So for AlGa4InN6 (P3m1), we're looking for the strain along [0001] under uniaxial stress where the band gap comes out at 1.336 eV, within 0.010 eV. The runs are MS2, done in VASP. We didn't relax the structures in this step. They'd been relaxed with PBEsol before. The choices are -3, -2, -1 and 0 %. Those are the only settings we can run.

We start at 0 %. That gives 1.101 eV. Too low at the extreme setting. So we can drop that end and look only the other way. −2 % is next. The result is 1.259 eV. Put a straight line through those two points. The target sits at roughly −3.0 %. We run −3 %, the nearest setting, and get 1.331 eV. That is within the tolerance. We stop here.